**Control of the biaxial strain in the (001) plane to set the in-plane stress of TaNb2VO10 (Pm)**

The target is an in-plane stress of −0.4 GPa ± 0.1 GPa for TaNb2VO10 (Pm). The biaxial strain in the (001) plane is varied and each setting is evaluated with PET-OMAD-S in UPET 0.3.1. Calculations are available only at the following settings: -1.5, -0.75, +0.75 and +1.5 %.

The first setting, −1.5 %, yields −0.8 GPa. The current value is too low. Since more stretching needs more tensile stress, the next run uses +0.75 % and gives 0.4 GPa. The linear estimate is −0.75 %. The nearest setting, −0.75 %, is calculated next and gives −0.4 GPa. This meets the target of −0.4 GPa within tolerance, and the search stops.